The question is which of these 16 films that contain nitrogen has an electron affinity of 3.01 eV, within 0.09 eV. The electron affinity is calculated with PBE+D3 in CP2K 2026.2, one candidate at a time. These runs start from structures that had already been relaxed with PBEsol.

Earlier calculations give the band gap for every candidate, listed below.

| candidate | crystal structure | film | band gap (eV) |
|---|---|---|---|
| Ge2SiN4(010) | P2_1/m | 7.6 Å | 1.03 |
| AlGaAsN(11-20) | R3m | 7.1 Å | 0.47 |
| Ge3N4(0001) | P6_3/m | 6.2 Å | 1.19 |
| Al2PN(11-20) | R3m | 6.9 Å | 1.38 |
| MgSiN2(100) | Pna2_1 | 5.3 Å | 2.43 |
| Al2GaN3(110) | – | 9 Å, Ga at the surface | 0.40 |
| Si6As2N4O3(010) | – | 8 Å, As at the surface | 0.78 |
| InAlN2(11-20) | P3m1 | 8.3 Å | 1.06 |
| Al2GaIn3N6(010) | Cm | 10.0 Å | 0.81 |
| Si6Sb2N4O3(010) | – | 8 Å, Sb at the surface | 1.36 |
| Si6P2N4O3(010) | – | 8 Å, P at the surface | 1.43 |
| Si2N2O(010) | – | 8 Å, N at the surface | 3.03 |
| AlN(10-10) | wurtzite | 8.1 Å | 2.56 |
| Mg2SiSnN4(100) | I-4 | 9.4 Å | 0.16 |
| Al5GaN6(10-10) | P31m | 14.1 Å | 2.98 |
| AlB2PN2(100) | Imm2 | 5.1 Å | 0.63 |

Among films that contain nitrogen, a larger band gap has mostly gone with a smaller electron affinity in earlier results, so the next candidate is chosen accordingly. The search begins with Si6P2N4O3(010), which gives 4.05 eV. Too high. The next candidate is AlN(10-10), whose band gap is larger at 2.56 eV, and it gives 3.07 eV. AlN(10-10) meets the target of 3.01 eV with 3.07 eV, after two runs.